The target was a formation energy of -2.11 eV/atom, within 0.10 eV/atom. The candidates were 14 crystals that contain bismuth. I calculated one at a time, with LDA in VASP 6.6.1.

Here is the mean nearest-neighbour distance of each candidate from earlier calculations.

| candidate | structure | mean nearest-neighbour distance (Å) |
|---|---|---|
| Li2BiCl5 | I4/m | 2.393 |
| BaBiClO2 | Cmcm | 2.478 |
| La2TiBiO6 | Fm-3m | 2.146 |
| ZrPbBi2O6 | R3 | 2.175 |
| Bi2Se3 | R-3m | 2.887 |
| K2SnBi2S6 | P-31m | 2.723 |
| AlBiTeO2 | I4mm | 2.241 |
| LaYBi2Se4 | P4/mmm | 2.967 |
| MgHfBi2O6 | R3 | 2.085 |
| AgBiF4 | R-3m | 2.322 |
| NaBiSe2 | I4_1/amd | 2.898 |
| TaNb5Bi6 | Cm | 2.836 |
| Ca2TaBiO6 | I4/m | 2.094 |
| BiSb3Te4S2 | Cm | 2.841 |

Earlier results help here. For crystals that contain bismuth, those with a larger mean nearest-neighbour distance mostly show a higher formation energy. So the mean nearest-neighbour distance guides the search.

I started with MgHfBi2O6, which gave -2.56 eV/atom.

That is too low, so I picked a crystal with a larger mean nearest-neighbour distance: AlBiTeO2, at 2.241 Å. It gave -1.54 eV/atom.

From the last two results, a linear estimate suggests a mean nearest-neighbour distance of about 2.154 Å. So I ran La2TiBiO6, whose mean nearest-neighbour distance of 2.146 Å is closest. That gave -2.75 eV/atom.

A straight line through the two latest results hits the target at a mean nearest-neighbour distance of about 2.196 Å. The best match left is ZrPbBi2O6, at 2.175 Å, and it gave -2.11 eV/atom.

That matches -2.11 eV/atom within the tolerance. This is the one. It took four runs.